Tuning the maximum zone-centre phonon frequency without LO shift of GeO2 (Pbcn) by biaxial strain in the (001) plane

The target is a maximum zone-centre phonon frequency without LO shift of 813 cm⁻¹ for GeO2 (Pbcn), with a tolerance of 3 cm⁻¹. We vary the biaxial strain in the (001) plane and compute each setting with r2SCAN in the unnamed code. Runs are possible only at -1.5, -0.75, 0, +0.75 and +1.5 %, and the search therefore stays within this set.

The first run, at 0 %, gives 821 cm⁻¹.

This is too high, and one run does not show which way to go, so we make a second run at -1.5 %. It gives 851 cm⁻¹.

Drawing a straight line through the last two results, we expect the target at about +0.40 %. The run at +0.75 %, the nearest setting, yields 806 cm⁻¹.

The target of 813 cm⁻¹ lies between the results for the neighbouring settings 0 % and +0.75 %, but neither result falls within the tolerance. The closest is +0.75 % with 806 cm⁻¹. A straight line between the two results reaches the target at about +0.40 %.